# Matching a required ionisation energy within a set of films with (100) faces

Among 8 films with (100) faces, we look for one whose ionisation energy is 4.752 eV, to within 0.100 eV. Each candidate is calculated in turn with vdW-DF, using SIESTA. The crystal structures had been relaxed beforehand with another method, PBEsol. Previous calculations provide the band gap for all candidates. They are shown in the table that follows.

```
candidate         crystal structure              film  band gap (eV)
MgCd4Te3Se2(100)              I-4m2             6.7 Å          1.547
SiGe4(100)                     C2/m  17.2 Å, H-capped          0.831
MgSiO3(100)                    C2/m            12.3 Å          4.755
Si2Sn(100)                     Imma   8.1 Å, H-capped          0.892
Sr2ZrTiO6(100)                 I4/m            11.2 Å          3.048
SiGeO4(100)                    P2_1             4.4 Å          4.140
Pb5Te2Se3(100)                 C2/m             6.4 Å          0.847
GaIn2As3(100)                 I-4m2             8.4 Å          0.987
```

Within films with (100) faces, earlier results show a larger band gap mostly paired with a higher ionisation energy, and this is what guides the choice here. The search starts with Pb5Te2Se3(100). Its ionisation energy is 4.580 eV. Since the value is too low, the next candidate is Si2Sn(100), with a larger band gap of 0.892 eV. Its result is 4.692 eV. This crystal satisfies the search, which ends here after two runs.